### Progress on finding the strain along [111] under uniaxial stress that gives SrTiO3 (cubic perovskite) the wanted density

We have been determining, by calculation with PBEsol in GPAW 26.7.0, which strain along [111] under uniaxial stress gives SrTiO3 (cubic perovskite) a density of 5.06 g/cm³ to within 0.01 g/cm³. The calculations could only be carried out at -3, -1.5, 0, +1.5 and +3 %, so the answer has to be read from these settings.

A first run at 0 % yielded 5.14 g/cm³. Since stretching a crystal usually lowers its density, and the value found so far was too high, the search shifted to +1.5 %, where the result was 5.10 g/cm³. The last two runs, joined by a straight line, point to about +3.0 %. At +3 %, the nearest setting we could use, the calculation gave 5.06 g/cm³. The result matches the target of 5.06 g/cm³ within the tolerance, and with three runs made the search was finished.